For SnGeSiC (Pm), the biaxial strain in the (010) plane is varied until the density reaches 5.155 g/cm³ within 0.005 g/cm³. Each run is a PET-OMat-S calculation in UPET. Results are available for -1.5, -1, -0.5 and 0 %, and nowhere in between.

At −1.5 %, the starting run gives 5.188 g/cm³. The value so far is too high. Since stretching a crystal usually lowers its density, the next run uses −0.5 %, which gives 5.121 g/cm³. By a linear estimate from the last two runs, the target lies at about −1.01 %. Running at −1 %, the nearest available setting, gives 5.155 g/cm³. That result is close enough to 5.155 g/cm³, and the search stops after three runs.